The aim is to find, among 10 films with (010) faces that contain germanium, a crystal whose work function is 2.9 eV within 0.1 eV. We calculate one candidate after another, using PBEsol in GPAW. The table below gives the mean nearest-neighbour distance for each candidate, as obtained in earlier calculations.

| candidate | crystal structure | film | mean nearest-neighbour distance (Å) |
|---|---|---|---|
| Si6Ge3C(010) | Cm | 5.6 Å | 2.1966 |
| HfGe2(010) | Cmcm | 14.7 Å | 2.6934 |
| CoNiSiGe(010) | Pmn2_1 | 5.3 Å | 2.3216 |
| NiGe(010) | Pnma | 5.1 Å | 2.3067 |
| Ca2Ge(010) | Pnma | 9.6 Å | 2.9403 |
| VGeSn(010) | Fdd2 | 11.2 Å | 2.5991 |
| Pt2SiGe(010) | Pmc2_1 | 6.0 Å | 2.3740 |
| Nb2GeS(010) | Imm2 | 5.2 Å | 2.5016 |
| Ni2SiGe(010) | Pmc2_1 | 11.2 Å | 2.2829 |
| CdCuGe(010) | Ima2 | 6.3 Å | 2.5633 |

For films with (010) faces that contain germanium, earlier results suggest that the work function is mostly smaller where the mean nearest-neighbour distance is larger. We let this guide the search. Our first choice is Si6Ge3C(010). Its work function is 4.9 eV. The value is too high. Ca2Ge(010) has a larger mean nearest-neighbour distance, namely 2.9403 Å, so it comes next, giving 2.9 eV. The value agrees with the target within the tolerance, and the search is complete after two runs.